The study seeks the biaxial strain in the (001) plane at which ZnCu2GeSe4 (I-42m) has a minimum direct gap of 0.372 eV, within 0.008 eV. We run LAK in VASP to find it. Before these calculations, we relax the crystal structures with PBEsol. Runs are available at 0, +1, +2 and +3 % and at no other setting.

A first calculation at +2 % gives 0.302 eV. Too low so far. Lacking a direction from a single run, we calculate at +3 % and obtain 0.211 eV. Drawing a straight line through the last two results places the target near +1.2 %. We take +1 %, the nearest setting we can use, and obtain 0.336 eV. From the last two runs, a linear estimate puts the target at about +0.4 %. The run at 0 %, the nearest available setting, returns 0.367 eV. With this the search reaches 0.372 eV within the tolerance and stops.